Which of 8 crystals of space group P3m1 that contain sulfur has an elastic constant C11 of 101.19 GPa, within 1.00 GPa? The elastic constant C11 is calculated with PBE+D3(BJ) in GPAW, one candidate at a time.

Known values of the formation energy, from earlier calculations:

```
candidate   formation energy (eV/atom)
Ga4Te3S                         -0.373
ZrHfSe2S2                       -1.521
In2SeS                          -0.543
Al2SeS                          -0.779
Ga3InS4                         -0.684
Ga3InSe2S2                      -0.605
Ga4TeSe2S                       -0.511
Ga2SeS                          -0.640
```

Earlier results for crystals of space group P3m1 that contain sulfur suggest that a higher formation energy usually comes with a lower elastic constant C11. The search uses this. First: Ga4Te3S. Result: 77.17 GPa. The result falls short of the target, so a crystal with a lower formation energy follows. Al2SeS, with -0.779 eV/atom, gives 101.62 GPa. That matches 101.19 GPa within the tolerance. The search stops after two runs.